Runs with r2SCAN in GPAW were carried out on YNb6Sn6 (P6/mmm) to find the share of Nb replaced by V that gives a density of states near the Fermi level of 0.369 states/eV per atom, within 0.010 states/eV per atom. Calculations can be carried out only at the following settings: 0, 16.7, 66.7, 83.3 and 100 %.

A first run was made at 66.7 %, giving 0.533 states/eV per atom.

As the value is too high and the direction could not yet be judged, a second run was carried out at 0 %. A value of 0.375 states/eV per atom was obtained.

A value of 0.375 states/eV per atom, obtained at 0 %, meets the target of 0.369 states/eV per atom, so no further runs were needed after two runs.